For YSc3AlN5 (Cm), the strain normal to the plane depends on the biaxial strain in the (010) plane. The aim is to find the setting that gives 0.7 % within a tolerance of 0.1 %, and SCAN calculations in VASP 6.6.1 are used for this. It is assumed that runs are possible at -1, -0.5, +0.5 and +1 % and at no other settings.

At -0.5 %, the calculation yields 0.3 %. The next setting is fixed by the observation that a crystal that is stretched in a plane usually gets thinner across it. As the present value is too low, the run is made at -1 %. It gives 0.7 %. The result agrees with the target within the tolerance, so the search is stopped after two runs.